A target band gap among crystals of four elements

Using Quantum ESPRESSO at the LDA level, we looked for a crystal among 11 crystals of four elements whose band gap is 2.29 eV, within 0.20 eV, one calculation at a time. The crystal structures had been relaxed beforehand with PBE.

For all candidates the mean atomic mass is already available:

```
candidate           mean atomic mass (u)
ZrTiSi2O8 (P3)                     26.94
Ca2ZrTiO6 (Amm2)                   31.52
Na3PH6O7 (R3)                      12.82
Mn6Hg2CN (P4/mmm)                  75.68
BaSrIn2O5 (Cm)                     59.40
TiNb2CN2 (I4mm)                    45.62
Al2NiCu2Ag (P4mm)                  57.94
Pb6Te3Se2S (C2)                   151.33
GeSn4Te4Se (R3m)                  113.68
Si2SnCO8 (C2)                      26.24
ZrTiPb2O6 (P4/mmm)                 64.95
```

The choice is guided by earlier results for crystals of four elements: in these, a higher mean atomic mass usually comes with a smaller band gap.

Starting with Na3PH6O7, we obtain 4.36 eV. Above the target, hence a higher mean atomic mass: ZrTiPb2O6, with 64.95 u, gives 2.19 eV. This is the crystal sought, so the search ends here.